The aim is to find the strain along [100] under uniaxial stress at which the volume per atom of Sr2TiSnO6 (I4/m) comes to 12.87 Å³, within 0.01 Å³, using MACE-MPA-0 calculations in MACE 0.3.16. The accessible settings are limited to -1.6, -0.8, 0, +0.8 and +1.6 %, and no intermediate values can be run.

At +0.8 %, the first run gives 12.97 Å³. Because stretching a crystal usually gives it more volume, a value that is too high indicates which side to search next. The choice is −0.8 %, giving 12.87 Å³. With 12.87 Å³, the run at −0.8 % meets the target. In total, two runs were made.